Strain along [110] under uniaxial stress required for a target volume per atom in MgO (rock salt)

The question is which strain along [110] under uniaxial stress brings the volume per atom of MgO (rock salt) to 8.89 Å³, with a tolerance of 0.01 Å³. It is answered with LDA calculations in GPAW. Only the following settings can be computed: -2.25, -1.5, -0.75 and 0 %.

Starting at 0 %, the result is 9.02 Å³.

So far the result is too high. It is known that stretching a crystal usually gives it more volume. This points to -0.75 % as the next setting, and it gives 8.97 Å³.

A linear estimate based on the last two runs gives roughly -1.95 %. The next run uses -2.25 %, nearest to that, and yields 8.89 Å³.

This is within the tolerance, and the search ends here.